Among 10 crystals with the antifluorite structure, we look for one with a density of 11.97 g/cm³, within 0.30 g/cm³. The density is calculated with r2SCAN in VASP for one candidate after another.

For every candidate the mean atomic mass is known beforehand, and we list it below.

| candidate | mean atomic mass (u) |
|---|---|
| Cu2Te | 84.9 |
| Ta2In | 158.9 |
| Mg2Si | 25.6 |
| Si2Sb | 59.3 |
| K2S | 36.8 |
| Mg2C | 20.2 |
| Zn2C | 47.6 |
| Be2Si | 15.4 |
| In2Au | 142.2 |
| Mg2Ge | 40.4 |

A useful guide comes from earlier results for crystals with the antifluorite structure. Those with a higher mean atomic mass mostly have a higher density, so we pick candidates with this in mind. Our first candidate, Mg2C, has a density of 2.54 g/cm³. This is too low, so we turn to a crystal with a higher mean atomic mass: Ta2In, whose mean atomic mass is 158.9 u. It gives 12.01 g/cm³. This is the crystal we were looking for, and the search ends here after two runs.